A crystal with a maximum zone-centre phonon frequency without LO shift of 212.7 cm⁻¹, to within 20.0 cm⁻¹, is to be found among 11 crystals that contain ruthenium. Each candidate is calculated in turn with PBEsol in the unnamed plane-wave code.

For each candidate, the volume per atom had already been calculated. These values are collected in the table below.

| candidate | volume per atom (Å³) |
|---|---|
| PtRu2W (Heusler) | 14.513 |
| TiTaRu2 (P-6m2) | 15.021 |
| Al4CuRu (I422) | 15.059 |
| RuO2 (rutile) | 10.278 |
| RuMo (Pmma) | 14.332 |
| Ru3WO8 (Immm) | 10.573 |
| TiCuAgRu (P4mm) | 14.276 |
| AlCuIrRu (P3m1) | 13.365 |
| FeRu2Pb (Heusler) | 15.205 |
| IrRuSiGe (P4mm) | 13.385 |
| CoRuSi4 (C2/m) | 13.411 |

The choice was guided by earlier results for crystals that contain ruthenium, in which the maximum zone-centre phonon frequency without LO shift is mostly lower where the volume per atom is larger.

The search begins with TiCuAgRu, which gives 274.9 cm⁻¹.

A crystal with a larger volume per atom is required, as the last value is too high. TiTaRu2, whose volume per atom is 15.021 Å³, yields 253.8 cm⁻¹.

The last value lies above the target. Moving to a larger volume per atom, FeRu2Pb (15.205 Å³) is calculated, and 194.4 cm⁻¹ is obtained.

The target of 212.7 cm⁻¹ is matched within the tolerance by this crystal, and the search was closed after three runs.